### Searching crystals of space group P3m1 for a given maximum zone-centre phonon frequency without LO shift

Which crystal, of 10 crystals of space group P3m1, reaches a maximum zone-centre phonon frequency without LO shift of 298 cm⁻¹, within 10 cm⁻¹? Candidates are calculated singly with SevenNet-l3i5 in SevenNet. Known values of the bulk modulus, from earlier calculations:

```
candidate   bulk modulus (GPa)
ZrWC                       192
TaNbVC3                    311
In2CO                       94
ZrMoCN                     288
CdSnN2                     110
GaInAsN                     66
Ta2WMoP4                   222
In3SbAsP                    42
MgCd5Se3S3                  49
Ti3V3Si2C4                 200
```

In earlier results for crystals of space group P3m1, bulk modulus and maximum zone-centre phonon frequency without LO shift mostly rise together. A candidate with a higher bulk modulus is therefore expected to have a higher maximum zone-centre phonon frequency without LO shift.

For CdSnN2, the first candidate, the maximum zone-centre phonon frequency without LO shift comes out as 631 cm⁻¹. That is too high, so the next candidate has a lower bulk modulus: In3SbAsP, at 42 GPa. It gives 299 cm⁻¹. A match. Search finished after two runs.